# Search among crystals that contain bromine for a crystal with a given band gap

Which of 9 crystals that contain bromine has a band gap of 4.6 eV, within 0.1 eV? I calculate the band gap candidate by candidate with revPBE in FLEUR. For the structures, I used those obtained earlier by relaxation with r2SCAN. The table lists the known mean atomic mass of each candidate.

<table>
<tr><th>candidate</th><th>mean atomic mass (u)</th></tr>
<tr><td>Li2IBr (P4/mmm)</td><td>55.2</td></tr>
<tr><td>Ag2IBr (P4/mmm)</td><td>105.6</td></tr>
<tr><td>CuBiBr4 (R-3m)</td><td>98.7</td></tr>
<tr><td>K2IBr (P4/mmm)</td><td>71.2</td></tr>
<tr><td>Ca6Bi3Br2Cl (P31m)</td><td>88.6</td></tr>
<tr><td>Ca6As3Br2Cl (P31m)</td><td>55.0</td></tr>
<tr><td>Na2IBr (P4/mmm)</td><td>63.2</td></tr>
<tr><td>CuBr (zinc blende)</td><td>71.7</td></tr>
<tr><td>LaBr3 (P6_3/m)</td><td>94.7</td></tr>
</table>

In earlier results for crystals that contain bromine, the ones with a higher mean atomic mass have mostly shown a smaller band gap. This guides which candidate I try next.

I begin with Ag2IBr and obtain a band gap of 0.7 eV.

Since the result falls short of the target, I choose Na2IBr, with a lower mean atomic mass of 63.2 u. It yields 4.1 eV.

From a straight line through the previous two points, I expect the target at a mean atomic mass of roughly 57.0 u. I calculate Li2IBr (55.2 u), the nearest one left, and obtain 4.6 eV.

That matches the target of 4.6 eV within the tolerance, and I stop after three runs.